We wish to determine the biaxial strain in the (0001) plane that brings the volume per atom of CrMoN2 (P3m1) to 8.720 Å³, to within 0.010 Å³. The calculations are made in VASP 6.6.1 with PBEsol. The available settings are limited to -1.5, -1, -0.5 and 0 %, and the answer must be sought among these.

Our starting point is 0 %, which gives 8.877 Å³. The current value is too high. From physics we expect the following: stretching a crystal usually gives it more volume. Following this, we continue with -0.5 % and obtain 8.810 Å³. The last two runs define a straight line, which crosses the target at approximately -1.17 %. At the nearest available setting, -1 %, we obtain 8.744 Å³. The last step went in the right direction but not far enough, so we go further, to -1.5 %. This gives 8.678 Å³. At this stage we have tried the neighbouring settings -1.5 % and -1 %. The target of 8.720 Å³ lies between their results, but neither falls within the tolerance, so the search stops here. The nearest result belongs to -1 % and equals 8.744 Å³. A linear estimate places the target at roughly -1.18 %.